Out of 10 crystals of space group P-4m2, I looked for one with a maximum zone-centre phonon frequency without LO shift of 257 cm⁻¹, within 20 cm⁻¹. Each candidate was calculated in turn using CHGNet 0.3.0 in the chgnet package.

The following table shows the volume per atom of each candidate, which was obtained in earlier calculations.

| candidate | volume per atom (Å³) |
|---|---|
| AlInAs2 | 26.3 |
| Li2ZnCdP2 | 17.5 |
| HfTiO4 | 10.8 |
| HfVO4 | 11.0 |
| ZnCdTe2 | 32.8 |
| Zn2SeS | 21.8 |
| GaInAs2 | 26.7 |
| GaAl3N4 | 10.9 |
| HfTi2WO8 | 12.9 |
| HfSnO4 | 11.6 |

The choice of candidates was guided by earlier results for crystals of space group P-4m2, in which a larger volume per atom is mostly accompanied by a lower maximum zone-centre phonon frequency without LO shift.

First, HfSnO4 was calculated, and the result is 611 cm⁻¹.

As this is too high, a crystal with a larger volume per atom was needed, and AlInAs2, at 26.3 Å³, gives 263 cm⁻¹.

This lies close enough to the target of 257 cm⁻¹, so the search ended with this crystal after two runs.